The question is at which pressure the band gap of Sc3GaO6 (R3) comes to 4.91 eV, within 0.01 eV. It was answered by calculations with r2SCAN+D3(BJ)-ATM using the unnamed code. Calculations can be performed only at the following settings: 0, 5, 10 and 20 GPa.

The search was begun at 0 GPa, where 4.88 eV was obtained.

Since the first run, at the outermost setting, gave too low a value, only one direction was left open. Accordingly, 5 GPa was examined next, and 4.93 eV was obtained. Between 0 GPa and 5 GPa, two neighbouring settings, the target of 4.91 eV is passed, but neither result lies within the tolerance. The nearer one belongs to 5 GPa and amounts to 4.93 eV. On a straight line between the two, the target would be reached at about 3.0 GPa.